### Adjusting biaxial strain in its plane to reach a target ionisation energy in Hf4TiSe10 (single layer)

At which biaxial strain in its plane does Hf4TiSe10 (single layer) have an ionisation energy of 5.746 eV, to within 0.010 eV? Calculations with PBEsol in SIESTA are used to answer this. Relaxation of the structures had been done with r2SCAN before this step. For now, the runs are limited to the settings -1, 0, +1 and +2 %.

Starting at +1 %, the calculation gives 5.657 eV. That is too low, and one run does not show which way to go, so a second run follows at 0 %. It gives 5.561 eV. Following a linear estimate from the last two results, the target lies near +1.9 %, so the next run is at +2 %. It gives 5.745 eV. Being within the tolerance, this result concludes the search.